### Finding the biaxial strain in the (0001) plane that gives MoN (P6_3/mmc) the wanted mean nearest-neighbour distance

At which biaxial strain in the (0001) plane does the mean nearest-neighbour distance of MoN (P6_3/mmc) come to 2.1364 Å, within 0.0010 Å? We answer this with calculations using PET-OMAD-S in UPET. The settings available for the runs were -1.6, -0.8, 0, +0.8 and +1.6 %, and no others.

The search begins at 0 %, with a result of 2.1458 Å. The value so far is too high. Since stretching a crystal usually moves its atoms apart, the next setting should lie on the side that corrects this, so we try -0.8 %, which gives 2.1411 Å. From the last two runs, a linear estimate gives about -1.60 %. We take the nearest available setting, -1.6 %, and obtain 2.1368 Å. The result is within the tolerance, so the search is complete after three runs in total.